# Matching a desired formation energy within a set of crystals that contain silicon

In this example we ask which of 16 crystals that contain silicon has a formation energy of -2.01 eV/atom, within 0.08 eV/atom. The formation energy is calculated for one candidate at a time, using PBE+D3(BJ) in VASP 6.6.1. The following table gives the mean nearest-neighbour distance for every candidate. These values were obtained in earlier calculations.

```
candidate     structure  mean nearest-neighbour distance (Å)
SiSn3S8           P-3m1                                2.518
CrSiTe3             R-3                                2.521
SiPbS4            P-4m2                                2.342
SiSn3Se8          P-3m1                                2.669
SiPCl              Ima2                                2.200
SiSnSe2S2          P2/m                                2.430
Si2GePb3Cl18        R32                                2.345
HfSiGe2O8          Pmm2                                1.845
SiSn3Te8          P-3m1                                2.965
TiSiS2             Pmm2                                2.445
ZnSiPbS4            R3m                                2.414
SiPbAs2             R3m                                2.458
Al2HgSiO6         P-3m1                                1.847
SiGeCO2          C222_1                                1.739
MgSiN2             P3m1                                1.782
Mg2SiSe6S            R3                                2.326
```

For crystals that contain silicon, earlier results suggest a simple rule: where the mean nearest-neighbour distance is larger, the formation energy is mostly higher as well. We let this rule guide the search.

The first candidate is SiSn3Te8, with a calculated formation energy of -0.09 eV/atom.

Since the value is too high, the next candidate should have a smaller mean nearest-neighbour distance. We take HfSiGe2O8 (1.845 Å) and find -2.15 eV/atom.

From a straight line through the last two results we estimate a mean nearest-neighbour distance of about 1.921 Å. The best match among the remaining crystals is Al2HgSiO6 (1.847 Å), for which we find -2.03 eV/atom.

This is the crystal we were looking for, and the search ends here after three runs.